Target: a band gap of 2.111 eV, within 0.060 eV. Candidates: 13 crystals that contain barium. I calculate them one by one with PBEsol+U, in the unnamed code. I start from the mean nearest-neighbour distances calculated earlier for each candidate.

```
candidate,structure,mean nearest-neighbour distance (Å)
BaCaHf2O6,Fm-3m,2.2294
BaSrTi2O6,Amm2,2.1150
BaSrHfTiO6,Pmmm,2.1563
Ba2ZrSnO6,P4/mmm,2.2368
BaCaZr2O6,Fm-3m,2.2421
Ba2TiSnO6,P4/mmm,2.1626
Ba2ZrTiO6,Fm-3m,2.1723
Ba2HfTiO6,P4/mmm,2.1694
Ba2TiPbO6,P4/mmm,2.1769
BaZnSO,Cmcm,2.2731
Ba2ZrTiO6,P4/mmm,2.1718
BaSrHf2O6,Cmmm,2.2036
Ba2ZrSnO6,Fm-3m,2.2424
```

Earlier results for crystals that contain barium show that those with a larger mean nearest-neighbour distance mostly have a larger band gap. I use this to choose candidates. The first calculation, for BaCaHf2O6, gives 3.614 eV. That is above the target. Next is Ba2TiSnO6, with a smaller mean nearest-neighbour distance of 2.1626 Å. Result: 2.113 eV. This crystal fits, which ends the search.